# Finding the strain along [0001] under uniaxial stress that gives MgSiO3 (R-3) a chosen mean nearest-neighbour distance

Which strain along [0001] under uniaxial stress gives MgSiO3 (R-3) a mean nearest-neighbour distance of 1.812 Å, within 0.001 Å? We answer this with r2SCAN+rVV10 calculations in the unnamed code. The answer has to come from a fixed set of settings, because runs are possible only at -2, -1, 0, +1 and +2 %.

We start with 0 % and obtain 1.807 Å. The last value is too low, and stretching a crystal usually moves its atoms apart. So we step to +1 %, where the calculation returns 1.810 Å.

The last two runs, joined by a straight line, put the target at about +1.7 %. We take +2 % as the nearest setting and find 1.812 Å. That value lies close enough to the target, 1.812 Å, and we stop after three runs.